## Finding the thickness of a film with (10-10) faces at which Ru (hcp) has the desired density of states near the Fermi level

The aim is to find the thickness of a film with (10-10) faces at which the density of states near the Fermi level of Ru (hcp) comes to 1.54 states/eV per atom, within 0.02 states/eV per atom. Calculations with PBE in Quantum ESPRESSO are used for this. Runs can be carried out at the following settings only: 4.7, 7.1, 9.4 and 11.8 Å.

The first run, at 7.1 Å, gives 1.48 states/eV per atom. The value is too low, but a single run does not indicate the direction. A second run at 11.8 Å gives 1.21 states/eV per atom.

The last step went the wrong way, so the next run is at 4.7 Å, on the other side. It gives 1.53 states/eV per atom. The target is 1.54 states/eV per atom, and this result falls within the tolerance. The search ends after three runs.